### TiWN2 (R-3m): solving for the pressure at a given mean nearest-neighbour distance

The task is to find the pressure that puts the mean nearest-neighbour distance of TiWN2 (R-3m) at 2.106 Å, with a tolerance of 0.002 Å. We calculate with PET-OMAD-S, using UPET 0.3.1. The available settings are 0, 4, 8 and 16 GPa. There are no runs at any other setting.

Starting point: 0 GPa, which gives 2.116 Å. We know that pressure usually brings the atoms closer together. With the current value too high, that points to 4 GPa, and the run there gives 2.107 Å. That is within the tolerance, so the search stops here.